How the pressure controls the change in volume per atom of HfSn2S6 (C2/m)

The question here is at which pressure the change in volume per atom of HfSn2S6 (C2/m) reaches -7.151 %, within 0.400 %, and we answer it with PET-OMat-S+D3(BJ) calculations in UPET 0.3.1. Keep in mind, though, that runs are possible at 1.5, 3, 4.5 and 6 GPa and nowhere in between.

We start at 6 GPa, which gives -11.615 %.

An extreme setting was tried first, and its value is too low. The search therefore moves to the remaining side, starting with 4.5 GPa, which yields -9.627 %.

From the last two runs, a straight line suggests about 2.6 GPa. So 3 GPa is next, being the nearest we have, and it comes out at -7.283 %.

That is within the tolerance of the target, so the search stops here.